**The share of Ba replaced by Pb at which BaCuTe2 (P4/nmm) reaches a target lattice parameter a**

For BaCuTe2 (P4/nmm), we search for the share of Ba replaced by Pb that gives a lattice parameter a of 4.8357 Å within 0.0060 Å. The calculations use r2SCAN in the unnamed code. The available settings are 0, 25, 50, 75 and 100 %, and no others.

We start at 0 % and obtain 4.9104 Å.

A first result above the target at the outermost setting leaves only one direction open. The search therefore turns to 50 % and finds 4.8373 Å. At 50 % we reach 4.8373 Å, close enough to 4.8357 Å, so the search stops after two runs.